Searching crystals that contain antimony for a chosen volume per atom

Out of 11 crystals that contain antimony, one with a volume per atom of 21.099 Å³ is sought, within 0.500 Å³. Each candidate is calculated in turn with r2SCAN in VASP 6.6.1. The table below gives the mean atomic mass of each candidate, known in advance.

| candidate | mean atomic mass (u) |
|---|---|
| Ga5Sb2P3 (R3m) | 68.51 |
| NaSbS2 (P4/mmm) | 52.22 |
| SrSb2O6 (P-31m) | 47.46 |
| AlSbAsP (R3m) | 63.66 |
| NaLi2Sb (Heusler) | 39.66 |
| Mg2Ge2SbAs2P (C2) | 62.06 |
| AlBSbP (P3m1) | 47.63 |
| Ge2BiSbTe5 (Cm) | 123.78 |
| Ga4GeSb2Te (Cm) | 90.33 |
| In4SbAs2N (Pmm2) | 93.11 |
| AlIn4Sb5 (R3m) | 109.51 |

The search relies on a trend seen in earlier results for crystals that contain antimony. Those with a higher mean atomic mass mostly have a larger volume per atom.

1. First comes SrSb2O6, with a volume per atom of 14.553 Å³.
2. The value lies below the target, so the next candidate needs a higher mean atomic mass. Ga5Sb2P3, with 68.51 u, gives 23.521 Å³.
3. A straight line through the last two results puts the target at a mean atomic mass of about 62.82 u. Of the remaining candidates, Mg2Ge2SbAs2P comes nearest, with 62.06 u, and gives 25.456 Å³.
4. The value for Mg2Ge2SbAs2P moved the wrong way. The rule of thumb based on the mean atomic mass is only a guide, and the search continues. Since the value is too high, AlBSbP is chosen next for its lower mean atomic mass, 47.63 u. It gives 19.528 Å³.
5. The last two results, on a straight line, point to a mean atomic mass of about 51.45 u. Among those left, NaSbS2 is closest with 52.22 u. Its result is 21.302 Å³.

That matches the target of 21.099 Å³, so this is the crystal sought. The search stops here.